Pressure as a handle on the lattice parameter a of C (diamond)

We look for the pressure at which C (diamond) has a lattice parameter a of 3.535 Å, within 0.002 Å, using LCBOP in LAMMPS. Keep in mind that runs can be done only at 0, 4, 8, 12 and 16 GPa.

We start at 0 GPa and obtain 3.565 Å. Because pressure usually shortens the lattice parameters, a value that is too high calls for 8 GPa next. This run gives 3.545 Å. From the last two runs, a linear estimate places the target at about 12.0 GPa. At 12 GPa, the nearest available setting, we obtain 3.535 Å. That is within the tolerance, which ends the search after three runs.